Task: find, among 9 crystals of space group I-4m2, a crystal whose minimum direct gap is 0.76 eV (tolerance 0.06 eV). Method: PBEsol, program: VASP, one candidate per run.

The table gives the formation energy of the candidates, taken from earlier calculations.

| candidate | formation energy (eV/atom) |
|---|---|
| RbMg2AsSe | −0.703 |
| AlGa2SbAs2 | −0.263 |
| Zn2PbSeS2 | −0.527 |
| Al5As4P | −0.457 |
| Mg7Se2S5 | −1.351 |
| Al3Ga2As4N | −0.404 |
| Mg2HgSe2S | −0.922 |
| GeSnO4 | −1.658 |
| YAl2In2N5 | −0.803 |

The choice is guided by earlier results for crystals of space group I-4m2: in these, a higher formation energy mostly comes with a smaller minimum direct gap.

The search begins with Al5As4P, which gives 1.45 eV.

Too high. Next is a crystal with a higher formation energy, namely AlGa2SbAs2 (−0.263 eV/atom), which gives 0.26 eV.

Linear estimate: formation energy about −0.345 eV/atom. Nearest remaining candidate: Al3Ga2As4N, −0.404 eV/atom. Result: 0.40 eV.

The search ends without a match. From the results so far and the rule that guided the search, the wanted crystal should have a formation energy between −0.457 eV/atom and −0.404 eV/atom, but none of the untried candidates falls in that interval. The closest result was that of Al3Ga2As4N, at 0.40 eV.